## A target maximum zone-centre phonon frequency without LO shift among crystals of two elements

Which of 12 crystals of two elements has a maximum zone-centre phonon frequency without LO shift of 277.8 cm⁻¹, within 8.0 cm⁻¹? The maximum zone-centre phonon frequency without LO shift is calculated with PBE in the unnamed code for one candidate at a time.

For each candidate, earlier calculations give the volume per atom shown in the table.

```
candidate     structure  volume per atom (Å³)
HfSi2            I4/mmm                 16.17
NdS           rock salt                 24.17
CaTe          rock salt                 32.66
Rb2Se      antifluorite                 44.57
Ga2S3                Cc                 22.86
ZnF2           fluorite                 10.91
PtGe2              Pnnm                 18.24
Ni3Ru              R-3m                 11.80
Mn2Ni            I4/mmm                 10.93
RuTe2              Pa-3                 22.51
VZn3         Cu3Au type                 13.98
Zr3Au             Pm-3n                 21.05
```

For crystals of two elements, earlier results indicate that the maximum zone-centre phonon frequency without LO shift is mostly lower where the volume per atom is larger. The search uses this as a guide.

1. To begin with, PtGe2 is calculated and yields 238.3 cm⁻¹.
2. Too low a result calls for a smaller volume per atom, and VZn3, with 13.98 Å³, gives 259.7 cm⁻¹.
3. That is too low, so a crystal with a smaller volume per atom comes next: Ni3Ru, whose volume per atom is 11.80 Å³. It gives 270.1 cm⁻¹.

Since this is within the tolerance of the target value, this crystal is the one that was looked for, found after three runs.